This section identifies a crystal among 11 point defects in crystals that contain silicon whose substitution energy equals 1.5 eV within 0.2 eV. Each candidate is calculated in turn with PBE in the unnamed plane-wave code.

The following table collects the change in volume per atom of each candidate as obtained in earlier calculations.

| candidate | crystal structure | defect | change in volume (%) |
|---|---|---|---|
| ZrTiSi2 | Pmn2_1 | Hf-doped, cell of 32 atoms | 0.94 |
| Si3SnO8 | Immm | Ag-doped, cell of 48 atoms | 3.12 |
| Si3GeO8 | Cmmm | Nb-doped, cell of 48 atoms | 1.79 |
| Si2GeSn | R3m | Ga-doped, cell of 28 atoms | −1.98 |
| CoNiSi3Ge | R3m | Mn-doped, cell of 24 atoms | 0.37 |
| NiPtSi2 | Pmn2_1 | Al-doped, cell of 32 atoms | 1.90 |
| Si3Ge3N8 | Cc | Al-doped, cell of 28 atoms | 0.25 |
| Co3RuSi3Ge | R3 | Pt-doped, cell of 32 atoms | 0.35 |
| Si2N2O | Cmc2_1 | S-doped, cell of 40 atoms | 2.14 |
| Pt3IrSi4 | Pm | Zn-doped, cell of 32 atoms | 0.19 |
| Si3Sn | C2/m | Bi-doped, cell of 32 atoms | 0.73 |

In earlier results for point defects in crystals that contain silicon, crystals with a larger change in volume per atom mostly show a higher substitution energy. The search relies on this trend.

Nb-doped Si3GeO8 comes first, with a calculated substitution energy of −1.1 eV. The value falls short of the target. We therefore choose Ag-doped Si3SnO8, whose change in volume per atom is larger at 3.12 %, and obtain 9.4 eV. A straight line through the last two results puts the target at a change in volume per atom of about 2.12 %. Of the remaining candidates, S-doped Si2N2O comes closest (2.14 %) and gives 4.9 eV. Since the result is too high, the next candidate has a smaller change in volume per atom. Al-doped NiPtSi2 (1.90 %) gives 1.6 eV. This crystal is therefore the one we look for, and the search ends.